Reaching a chosen mean nearest-neighbour distance in WS2 (R3m) by adjusting the biaxial strain in the (0001) plane

The target is a mean nearest-neighbour distance of 2.3895 Å (within 0.0010 Å) for WS2 (R3m). Calculations with PBE+D3(BJ) in VASP locate the required biaxial strain in the (0001) plane. We considered exclusively the values -4.5, -3, -1.5 and 0 %.

At 0 %, the initial calculation yields 2.4073 Å. The value so far is too high. Since stretching a crystal usually moves its atoms apart, the next run uses -1.5 % and gives 2.3981 Å. From a straight line through the two latest results, the target lies near -2.9 %. We use -3 %, the closest setting, and obtain 2.3898 Å. Agreement with the target of 2.3895 Å is within the tolerance, which concludes the search after three runs.